Screening crystals of three elements for a target band gap

Problem: find a crystal among 11 crystals of three elements with a band gap of 2.31 eV, within 0.10 eV. Method: calculate the band gap with optB88-vdW+U in VASP 6.6.1, candidate by candidate. All crystal structures had first been relaxed with PBEsol, and the calculations start from these.

For all candidates, the mean atomic mass is known in advance:

| candidate | structure | mean atomic mass (u) |
|---|---|---|
| Cd5CuO6 | P31m | 60.13 |
| Ta3VO10 | Pm | 53.84 |
| Ta3VS10 | Pm | 65.31 |
| Pr2SeO2 | P-3m1 | 78.56 |
| Gd2SbO2 | I4/mmm | 93.65 |
| GdScO3 | Pnma | 50.04 |
| AlCuO2 | R-3m | 30.63 |
| Rb2MnF6 | Fm-3m | 37.76 |
| CaZnS2 | Pmmn | 42.39 |
| MgCd5O6 | P31m | 56.86 |
| LaPt2Si2 | P4/nmm | 117.05 |

In crystals of three elements, as earlier results show, the band gap is mostly smaller where the mean atomic mass is higher. This points to which candidate to take.

The first candidate is Cd5CuO6, with a band gap of 0.00 eV. Too low. A lower mean atomic mass should help, so the next candidate is AlCuO2, with a mean atomic mass of 30.63 u. It gives 2.50 eV. A straight line through the last two results puts the target at a mean atomic mass of about 32.87 u. Among the remaining candidates, Rb2MnF6 comes nearest, with 37.76 u, and gives 3.67 eV. With Rb2MnF6, the value moved away from the target instead of towards it. This shows that the mean atomic mass does not settle the matter alone, and the search continues. To bring the value down, we pick a crystal whose mean atomic mass is higher: MgCd5O6, at 56.86 u. The result is 0.27 eV. A linear estimate based on the last two results points to a mean atomic mass of about 45.40 u. We take CaZnS2, whose mean atomic mass of 42.39 u is closest among those left, and get 2.36 eV. Its value matches the target of 2.31 eV within the tolerance, and the search stops after five runs.